Locating a crystal with a set minimum direct gap among crystals that contain lead

Objective: a minimum direct gap of 0.776 eV ± 0.070 eV among 9 crystals that contain lead. Method: PBE in SIESTA 5.4.2, one candidate per run. The mean nearest-neighbour distance of each candidate is known from earlier calculations and is listed below.

| candidate | structure | mean nearest-neighbour distance (Å) |
|---|---|---|
| Zn3PbTeSe2S | Pm | 2.5413 |
| HgPbTe2 | R3m | 2.9575 |
| Pb2TeS | P4/mmm | 3.1763 |
| BaZrHfPbO6 | Pmm2 | 2.2066 |
| LaTaPb2O6 | Amm2 | 2.1010 |
| ZrHfPb3O7 | I4mm | 2.2010 |
| CaTi2PbO6 | P4/mmm | 2.1134 |
| HgPbTeSe | Pmm2 | 2.8201 |
| Na2SnPbI6 | P4/m | 3.2484 |

Guiding rule, from earlier results for crystals that contain lead: the mean nearest-neighbour distance and the minimum direct gap mostly move in opposite directions, so a larger mean nearest-neighbour distance points to a smaller minimum direct gap.

The first candidate is Zn3PbTeSe2S. Its minimum direct gap comes out as 1.382 eV. This is too high, so a crystal with a larger mean nearest-neighbour distance is next: HgPbTeSe, with 2.8201 Å. It gives 1.032 eV. Linear estimate from the last two points: mean nearest-neighbour distance about 3.0240 Å. The closest remaining candidate is HgPbTe2, at 2.9575 Å, which yields 0.791 eV. This crystal meets the target, and no further candidates need to be checked.